# Selecting one of the crystals with the half-Heusler structure by its effective hole mass

The aim is to find, among 11 crystals with the half-Heusler structure, one with an effective hole mass of 0.12 mₑ ± 0.03 mₑ. Candidates are calculated one by one with PBEsol in VASP.

For each candidate, the minimum direct gap from earlier calculations is shown in the table.

```
candidate  minimum direct gap (eV)
NbFeSb                         1.2
NbTlPt                         0.7
LiZnSb                         0.8
TiFeTe                         1.5
LiZnP                          1.6
TiPdSn                         1.2
LiZnAs                         0.7
ScPdP                          1.1
HfPtGe                         1.4
ZrIrSb                         1.8
TiPtGe                         1.8
```

The choice is guided by earlier results for crystals with the half-Heusler structure. In these, the effective hole mass is mostly larger where the minimum direct gap is larger.

LiZnP is calculated first. The effective hole mass is 0.22 mₑ.

This is too high. A crystal with a smaller minimum direct gap is next: TiFeTe, with 1.5 eV. It gives 1.14 mₑ.

For TiFeTe, the value moved the wrong way. The minimum direct gap is therefore not the only factor. The search goes on. To bring the value down, a crystal with a smaller minimum direct gap is chosen. This is LiZnAs (0.7 eV), which gives 0.12 mₑ.

This crystal matches the target. No further candidates are needed.